**Finding the biaxial strain in the (001) plane at which BaSi2 (P4_332) reaches a chosen strain normal to the plane**

The aim here is to find the biaxial strain in the (001) plane at which the strain normal to the plane of BaSi2 (P4_332) reaches 0.606 %, within 0.100 %. This is done with calculations using r2SCAN in VASP. Calculations can only be carried out at the following settings: -1.5, -0.75, +0.75 and +1.5 %.

Starting at -1.5 %, the calculated value is 1.270 %.

At this stage the value is too high. Since a crystal that is stretched in a plane usually gets thinner across it, the search moved to -0.75 %, and the calculation there gave 0.619 %.

The target of 0.606 % is reached at -0.75 %, where the value is 0.619 %. This needed two runs.